Crystals of space group I4/mmm: locating a crystal with a prescribed maximum zone-centre phonon frequency without LO shift

Among 8 crystals of space group I4/mmm, the aim was to find one with a maximum zone-centre phonon frequency without LO shift of 185.5 cm⁻¹ within 10.0 cm⁻¹. The maximum zone-centre phonon frequency without LO shift was calculated for one candidate at a time with PBEsol in GPAW.

Earlier calculations had given the volume per atom of every candidate. These values are collected in the following table.

```
candidate  volume per atom (Å³)
CuAgSn                     17.8
Al2Cu                      14.3
Na6SeS2                    23.9
HfPd2Si2                   15.5
HfAu2                      18.1
TaRe2                      15.5
WMo2                       15.4
Li2PdH4                     9.2
```

The choice was guided by earlier results for crystals of space group I4/mmm, in which a larger volume per atom mostly went with a lower maximum zone-centre phonon frequency without LO shift. The first candidate was HfPd2Si2, for which the maximum zone-centre phonon frequency without LO shift came out as 550.0 cm⁻¹. The next candidate, CuAgSn, was chosen for its larger volume per atom of 17.8 Å³, because the previous value was too high. It gave 182.8 cm⁻¹. This crystal was therefore the one sought, and the search ended.